Which of 8 single layers has an effective hole mass of 0.51 mₑ, to within 0.10 mₑ? To answer this, candidates are calculated one after another with revTPSS, using VASP 6.6.1. The structures used here were relaxed beforehand with PBEsol.

The band gap of each candidate is known from earlier calculations and is listed below.

| candidate | band gap (eV) |
|---|---|
| AlInSe2 | 2.117 |
| As2Se2S | 1.697 |
| AlGa2In3Se6 | 2.089 |
| As4SeS5 | 2.022 |
| As2Se3 | 1.554 |
| As2S3 | 2.159 |
| Al2GaIn3Se6 | 2.186 |
| As4Se3S3 | 1.811 |

The choice among the candidates draws on earlier results for single layers, in which those with a larger band gap mostly also have a larger effective hole mass.

The first candidate is AlInSe2, whose effective hole mass comes out as 3.10 mₑ. The result lies above the target. Accordingly, As2Se2S was selected, whose band gap of 1.697 eV is smaller. Its calculation yielded 0.39 mₑ. Because the result is too low, a candidate with a larger band gap followed, namely As4SeS5 with 2.022 eV. The calculated value is 0.53 mₑ. This identifies the crystal sought, and no further candidates need to be examined.